Pressure as a control on the lattice parameter c of RbLiTa2O6 (R32)

At which pressure does the lattice parameter c of RbLiTa2O6 (R32) come to 13.838 Å, within 0.020 Å? Calculations with PET-MAD-S 1.6 in UPET are used to answer this. Runs are possible at 0, 5, 10 and 20 GPa only, so the answer has to be one of these settings.

With the setting at 20 GPa, the first result is 13.500 Å.

It is known that pressure usually shortens the lattice parameters. With the current value too low, this points to 10 GPa, and the result there is 13.662 Å.

A straight line through the last two runs reaches the target at about -0.9 GPa. The nearest available setting is 0 GPa, which gives 13.831 Å.

With this value inside the tolerance, the search stops after three runs.